### Screening of films that contain oxygen by electron affinity

The search covers 13 films that contain oxygen and seeks an electron affinity of 4.332 eV, within 0.200 eV. The electron affinity of each candidate is calculated separately with BLYP in SIESTA. Structural relaxation preceded these calculations and was performed with PBEsol.

Earlier calculations give the band gap of each candidate, listed in the following table.

\begin{tabular}{lrrr}
\hline
candidate & crystal structure & film & band gap (eV) \\
\hline
ZrHfO4(010) & Pmmn & 7.1 Å & 3.478 \\
YTaO4(010) & P2/c & 10.8 Å & 4.122 \\
ScInO3(11-20) & R3c & 10.8 Å & 2.150 \\
Ga2O3(0001) & R-3c & 9.0 Å & 2.878 \\
TaNO(010) & P2\_1/c & 10.1 Å & 0.717 \\
HfO2(110) & I4\_1/amd & 4.2 Å & 2.880 \\
ZrTiPb2O6(010) & Amm2 & 4.0 Å & 1.177 \\
GaCuO2(100) & Pna2\_1 & 10.7 Å & 0.278 \\
AlGaO3(0001) & R-3 & 17.7 Å & 3.896 \\
NbCoO4(100) & C2/m & 5.8 Å & 0.240 \\
GeSnO4(010) & Cmmm & 6.6 Å & 1.266 \\
LuYO3(11-20) & P3m1 & 7.2 Å & 2.967 \\
Ti2O3(10-11) & R-3c & 4.2 Å & 0.333 \\
\hline
\end{tabular}

Within films that contain oxygen, earlier results link a larger band gap to a smaller value of electron affinity in most cases. The candidates are chosen accordingly.

The first candidate is GeSnO4(010), with an electron affinity of 6.133 eV. This result is too high, so the next candidate has a larger band gap: HfO2(110), with 2.880 eV. It gives 2.046 eV. A linear estimate from the last two results puts the target near a band gap of 1.977 eV. The nearest remaining candidate is ScInO3(11-20) (2.150 eV), which yields 4.086 eV. No untried candidate has a band gap between 1.266 eV and 2.150 eV, which is the range that the guiding rule and the results so far indicate for the wanted crystal. The search therefore stops at this point. Its closest result was the value of 4.086 eV for ScInO3(11-20).